### Searching among crystals that contain oxygen for a given band gap

The aim is to identify, among 8 crystals that contain oxygen, one with a band gap of 0.50 eV within 0.09 eV, and to this end the candidates are calculated one at a time with PBE+D4 in VASP.

The volume per atom of each candidate, known from earlier calculations, is listed in the following table.

| candidate | structure | volume per atom (Å³) |
|---|---|---|
| BiClO | P4/nmm | 18.61 |
| LiHO | P4/nmm | 8.81 |
| AgAuO | Cmme | 17.52 |
| InAuO | Cmme | 20.28 |
| Cu2O | Pn-3m | 12.91 |
| Sr2AlSbO6 | Fm-3m | 11.91 |
| LaAl2BiO6 | R32 | 10.85 |
| MgAlInO4 | R3m | 11.28 |

Earlier results for crystals that contain oxygen show that those with a larger volume per atom mostly have a smaller band gap, and this trend guides the choice of candidates.

Starting with LaAl2BiO6, the calculation gives a band gap of 2.73 eV.

The result is too high, so a candidate with a larger volume per atom is needed, and AgAuO, at 17.52 Å³, gives 0.46 eV.

This crystal thus meets the target of 0.50 eV, which concludes the search.